The task was to determine the strain along [001] under uniaxial stress that brings the transverse strain of Sb4Te5S (Pm) to 0.36 % within 0.08 %. I used PBE+D3(BJ) in VASP for this. Only the settings -3, -1.5, +1.5 and +3 % can be run, and no values in between.

I began at -3 %, which gave 0.85 %. It is known that a crystal that is stretched in one direction usually shrinks across it. As the value was too high, the next run used +1.5 %, and the result was -0.39 %. The last two runs, joined by a straight line, suggest about -1.2 %. At -1.5 %, the nearest setting available, the result was 0.38 %. As this is within the tolerance, no further runs were needed. The search took three runs in total.